The following question is considered: which of 10 crystals of space group P6_3/mmc has a minimum direct gap of 3.874 eV, within 0.100 eV? The minimum direct gap is obtained with PBE in the unnamed plane-wave code, one candidate after another. The mean atomic mass of each candidate is already known and is listed in the table below.

```
candidate	mean atomic mass (u)
MgS2	29.48
LiScO2	20.97
LaAs	106.92
YAgO2	57.19
LaAgO2	69.69
AlN	20.49
ScAgO2	46.21
C	12.01
Cs2Te	131.14
Zn4GaInO7	42.93
```

Earlier results for crystals of space group P6_3/mmc show that those with a higher mean atomic mass mostly have a smaller minimum direct gap. This is used to guide the choice of candidates.

The first candidate is YAgO2, for which a minimum direct gap of 2.726 eV is obtained. A crystal with a lower mean atomic mass is needed because the last value is too low. The choice falls on LiScO2 (mean atomic mass 20.97 u), which gives 3.823 eV. The target of 3.874 eV is met within the tolerance, and the search among the crystals ends here.